Screening rhenium-doped crystals that contain sulfur by their maximum gap near the Fermi level

In this example we search among 10 rhenium-doped crystals that contain sulfur. The goal is a maximum gap near the Fermi level of 0.441 eV, within 0.008 eV. We run PBE+D3(BJ) calculations in VASP 6.6.1, one candidate after another.

Earlier calculations give the distance to the site's neighbours of each candidate. The table below lists these values.

```
candidate    crystal structure                                                              defect  mean distance to neighbours (Å)
MoS2                  P6_3/mmc                                          Re-doped, cell of 24 atoms                            2.389
Mo4SeS7                     Pm                                          Re-doped, cell of 24 atoms                            2.392
WSeS                    P6_3mc                                          Re-doped, cell of 24 atoms                            2.468
W3MoSe7S                  P3m1                                          Re-doped, cell of 36 atoms                            2.524
W2SeS3                    Pmm2                                          Re-doped, cell of 24 atoms                            2.400
Mo4Te3Se2S3               P3m1                                          Re-doped, cell of 36 atoms                            2.609
WMo3S8                    Pmm2                                          Re-doped, cell of 24 atoms                            2.389
WMoS4                    P-6m2  Re-doped, −1% biaxial strain in the (0001) plane, cell of 24 atoms                            2.389
MoSeS                    P-3m1  Re-doped, −3% biaxial strain in the (0001) plane, cell of 24 atoms                            2.449
Mo2TeS3                   Imm2                                          Re-doped, cell of 24 atoms                            2.588
```

Earlier work on rhenium-doped crystals that contain sulfur gives us a hint. If the distance to the site's neighbours is larger, the maximum gap near the Fermi level is mostly smaller. We follow this hint when choosing. Let us begin with Re-doped W2SeS3. Its maximum gap near the Fermi level is 0.638 eV. The result is above what we want. We turn to Re-doped W3MoSe7S, which has a larger distance to the site's neighbours of 2.524 Å. Its calculation gives 0.590 eV. The target is lower than this. We move to a crystal with a larger distance to the site's neighbours. That is Re-doped Mo4Te3Se2S3, at 2.609 Å. The result is 0.209 eV. The result is below what we want. We turn to Re-doped Mo2TeS3, which has a smaller distance to the site's neighbours of 2.588 Å. Its calculation gives 0.547 eV. This search ends without finding the wanted crystal. The results so far narrow the distance to the site's neighbours down to a range. The search rule narrows it in the same way. That range runs from 2.588 Å to 2.609 Å. No untried candidate has a distance to the site's neighbours inside it. The closest we came was Re-doped Mo2TeS3, at 0.547 eV.